The pressure of Zn (fcc) depends on the volume per atom. Which volume per atom gives -4.6 GPa, within 0.8 GPa? revPBE calculations in VASP 6.6.1 are used to find out. Runs are available only at 13.807, 14.434, 15.062, 15.69 and 17.573 Å³.

The first run is at 15.69 Å³. It gives 0.3 GPa.

Current value: too high. It is known that a smaller volume means a higher pressure. That points to 17.573 Å³, which gives -5.0 GPa.

This meets the target of -4.6 GPa. No further runs.